At which biaxial strain in the (110) plane does the volume per atom of AlAs (zinc blende) come to 24.16 Å³? The tolerance is 0.04 Å³. To answer this, I ran PBE calculations in SIESTA. Runs are possible only at the following settings: -0.75, 0, +0.75 and +1.5 %.

The first run, at 0 %, gives 23.91 Å³. So far the result is too low. Since stretching a crystal usually gives it more volume, the next setting should be +0.75 %. The run with +0.75 % gives 24.17 Å³. The target of 24.16 Å³ is met within the tolerance. The search took two runs.